At which biaxial strain in the (0001) plane does the volume per atom of AlB2N3 (P6_3mc) come to 7.474 Å³, to within 0.010 Å³? This is answered here by PET-MAD-S 1.6 calculations using UPET 0.3.1. Runs are limited to the following settings: -0.5, 0, +0.5 and +1 %.

Starting at 0 %, the calculation yields 7.409 Å³.

So far the value is too low. It is known that stretching a crystal usually gives it more volume, and the search is therefore moved to +0.5 %, where 7.476 Å³ results. The target of 7.474 Å³ is thus reached within the tolerance, and the search ends here.